I looked among 9 crystals of space group R3m for an effective hole mass of 0.379 mₑ, within 0.020 mₑ. The effective hole mass was calculated for one candidate after another, with LDA in CP2K 2026.2.

For each candidate, the minimum direct gap is already known from earlier calculations. I collect these values in the following table.

```
candidate    minimum direct gap (eV)
InAlN2                          0.98
HgPb3Se4                        0.68
ScBi2SbS6                       0.57
MgAlGa3CdS8                     1.47
ScBi2SbSe6                      0.35
Mg5Se2S3                        2.41
ScBi2SbTe6                      0.44
MgZn3Se4                        1.32
ZnAlInO4                        1.86
```

For crystals of space group R3m, earlier results indicate that a larger minimum direct gap mostly goes with a larger effective hole mass, and I chose the candidates with this in mind.

For the first candidate, MgAlGa3CdS8, the effective hole mass is 0.782 mₑ. The result lies above the target, so the next candidate was InAlN2, with a smaller minimum direct gap of 0.98 eV. Its result is 0.372 mₑ. This crystal meets the target of 0.379 mₑ, and I ended the search here.